Target: an ionisation energy of 7.902 eV, within 0.100 eV. The candidates are 8 sheets that contain oxygen. Their ionisation energy is calculated one by one with rSCAN in VASP 6.6.1. The geometries were not relaxed in these runs. They had been relaxed with PBE before. The band gap of every candidate is known from earlier calculations. It is listed below.

```json
[
  {"candidate": "H3BrO", "band gap (eV)": 5.85},
  {"candidate": "BaBi2O4", "band gap (eV)": 3.27},
  {"candidate": "H3OF", "band gap (eV)": 7.95},
  {"candidate": "Sn2Pb2SO3", "band gap (eV)": 2.19},
  {"candidate": "SnPbO2", "band gap (eV)": 2.83},
  {"candidate": "H3ClO", "band gap (eV)": 6.60},
  {"candidate": "SrBi2O4", "band gap (eV)": 3.16},
  {"candidate": "PbO", "band gap (eV)": 2.88}
]
```

Earlier results for sheets that contain oxygen show a trend. Those with a larger band gap mostly have a higher ionisation energy. This guides the choice. The rule applies only to sheets that contain oxygen.

The search starts with H3OF. The result is 9.359 eV. The result is too high. Next comes H3ClO, with a smaller band gap of 6.60 eV. Its value is 8.386 eV. Linear estimate: the target lies at a band gap of about 5.93 eV. Among those left, H3BrO is closest, with 5.85 eV. It gives 7.882 eV. The target is met by H3BrO, with 7.882 eV. In all, three runs were made.